We seek, among 14 crystals of two elements, a crystal whose density equals 10.697 g/cm³ to within 0.300 g/cm³. Each candidate is computed in turn with MACE-MPA-0 in MACE 0.3.16.

The mean atomic mass of each candidate is already known and listed below.

```
candidate   structure  mean atomic mass (u)
HfS2           Pca2_1                  80.9
CaS2           I4/mmm                  34.7
InAg        CsCl type                 111.3
MoP           WC type                  63.5
W3Mo4            C2/m                 133.6
MoC          P6_3/mmc                  54.0
MnFe          WC type                  55.4
MnBe3      Cu3Au type                  20.5
GdNi5          P6/mmm                  75.1
Ge3N4          P6_3/m                  39.1
Ga3Ag2          P-3m1                  85.0
Hf2In5         P4/mbm                 133.0
YTl3       Cu3Au type                 175.5
AuSn3      Cu3Au type                 138.3
```

For crystals of two elements, earlier results show that a higher mean atomic mass mostly goes with a higher density. This trend guides the choice of the next candidate.

For MoC, the first candidate, the calculated density is 8.703 g/cm³.

Next is Ga3Ag2, whose mean atomic mass of 85.0 u is higher. Its result is 7.183 g/cm³.

The result for Ga3Ag2 moved away from the target, against the rule of thumb, so mean atomic mass is not the only factor. The search continues. A higher mean atomic mass is needed, and AuSn3 (138.3 u) is calculated next, returning 9.179 g/cm³.

Since the value is too low, YTl3 is tried next, having a higher mean atomic mass of 175.5 u. It yields 10.683 g/cm³.

The result matches the target of 10.697 g/cm³, so this crystal is the one sought.